This memo describes a search among 9 crystals of three elements for a crystal whose elastic constant C11 is 460.1 GPa, within 10.0 GPa. Each candidate is calculated in turn with LDA in Quantum ESPRESSO.

Earlier calculations give the volume per atom of each candidate, as listed below.

| candidate | structure | volume per atom (Å³) |
|---|---|---|
| TaNi2Pb | Heusler | 14.5 |
| MgBe2P2 | P-3m1 | 13.7 |
| InBN2 | P-4m2 | 9.6 |
| TiSnO3 | cubic perovskite | 11.5 |
| ZrCdO3 | R-3 | 12.7 |
| Hf3TiB8 | P6/mmm | 9.2 |
| Hg2SeS | P3m1 | 26.3 |
| TaInNi2 | Heusler | 13.7 |
| PtRhSi | half-Heusler | 14.3 |

Among crystals of three elements, a larger volume per atom has mostly gone together with a lower elastic constant C11 in earlier results, and the search uses this to choose the next candidate.

A first calculation for Hf3TiB8 gives an elastic constant C11 of 655.9 GPa. Since the value is too high, the next choice is PtRhSi, with a larger volume per atom of 14.3 Å³. The result is 462.1 GPa. That value is close enough to 460.1 GPa, so this crystal is the one sought, found after two runs.